## Which of the crystals that contain aluminium has the wanted Debye temperature

We look for a crystal among 13 crystals that contain aluminium with a Debye temperature of 558.9 K. A result within 10.0 K counts. Each candidate is calculated on its own with MACE-MPA-0 in MACE. Below is the mean nearest-neighbour distance of each candidate. These numbers are from earlier calculations.

```
candidate              mean nearest-neighbour distance (Å)
Al3Cu (Cu3Au type)                                    2.77
AlGaIn2Sb2As2 (Fmm2)                                  2.61
AlGa2InSbAs3 (Cm)                                     2.53
LuYAl2O6 (P-3m1)                                      1.94
LaSc2AlO6 (R32)                                       1.97
Ti3Al3CoIr2Ru3 (Imm2)                                 2.60
AlCu3Ag3Sn (Pm)                                       2.67
Al4Sb2AsP (R3m)                                       2.51
Al3CuP2S2 (P-4m2)                                     2.34
Zr3Ta3Al2C4 (P3m1)                                    2.35
Al7Co4CuRh2 (Amm2)                                    2.48
Al2Cu (antifluorite)                                  2.51
La2Al6AuPt (Cm)                                       2.64
```

I used a trend from earlier results for crystals that contain aluminium. In these, a larger mean nearest-neighbour distance mostly comes with a lower Debye temperature.

First we calculate AlGaIn2Sb2As2. It gives 226.3 K.

That value is too low. We move to a smaller mean nearest-neighbour distance and take LuYAl2O6, whose mean nearest-neighbour distance is 1.94 Å. The result is 555.9 K.

This is within the tolerance of the target. So this is the crystal we were looking for.